Problem: which of 12 crystals that contain silver has a mean nearest-neighbour distance of 2.99 Å, within 0.03 Å? The mean nearest-neighbour distance is calculated with MACE-MPA-0 in MACE, one candidate at a time. For each candidate, the mean atomic mass is already available:

```
candidate             mean atomic mass (u)
Na12CuAgHg2O8 (Amm2)                    41
FeAg3 (Fm-3m)                           95
Ag2S (antifluorite)                     83
Ag2Pt (CdI2 type)                      137
YTi2AgO6 (Pmn2_1)                       39
InAg3 (Cu3Au type)                     110
AgRu (Pmmn)                            104
Ca3Ag3SbAsP (P-6)                       75
CoCu2Ag2Rh3 (P1)                        89
Ni2AgAu (Pmm2)                         106
CsRbAg2F6 (I422)                        55
AlAg (Pmmn)                             67
```

For crystals that contain silver, earlier results indicate that the mean nearest-neighbour distance is mostly larger where the mean atomic mass is higher. The choice of candidates follows this trend.

CsRbAg2F6 is calculated first and gives 2.40 Å.

The value is below the target. The next candidate, InAg3, has a higher mean atomic mass of 110 u and yields 2.99 Å.

The tolerance is met, and the search ends with this crystal.